Target: a mean nearest-neighbour distance of 2.3760 Å for CaPbF4 (R-3m), within 0.0005 Å. Setting: biaxial strain in the (0001) plane. Method: WC in SIESTA 5.4.2. Calculations are available only at -2, -1, 0, +1 and +2 %.

We start at 0 %. This gives 2.3790 Å. The value so far is too high. Since stretching a crystal usually moves its atoms apart, the next run uses -2 %. It gives 2.3742 Å. A straight line through the last two runs reaches the target at about -1.3 %. The nearest available setting is -1 %. It gives 2.3760 Å. The target is reached within the tolerance. In total, three runs were made.